We want to find, among 14 crystals that contain tellurium, one with a Young's modulus of 161 GPa give or take 5 GPa. Each candidate is calculated in turn using SevenNet 0.13.0 with SevenNet-l3i5. Each candidate's volume per atom is known from previous calculations and is listed below.

```
candidate	structure	volume per atom (Å³)
Zn2Cd2Te3Se	R3m	31.26
LiAlTe2	R-3m	24.92
Sn4TeSe3	Cmmm	28.93
Zn2TeSe	P-4m2	26.53
ZrTeO4	Cmmm	14.03
Mg2TeS	P4/mmm	22.30
Zn2Cd2TeSe3	Pmm2	28.08
RuTeS	Cm	20.71
Cd4Te3Se	P-43m	34.79
MnZnTeO	P3m1	21.07
Ca2ZrTeO6	C2/m	13.91
Sn3PbTe4	Pm-3m	33.59
GaHgSbTe	R3m	33.18
MgZnCdTe3	P3m1	33.45
```

In earlier results for crystals that contain tellurium, the Young's modulus was mostly lower where the volume per atom was larger. We use that to pick the next candidate.

We start with Zn2TeSe, which gives 55 GPa. Too low, so we pick a candidate with a smaller volume per atom. Ca2ZrTeO6 has 13.91 Å³ and gives 160 GPa. Since the value is within the tolerance, this is the crystal the search was meant to find.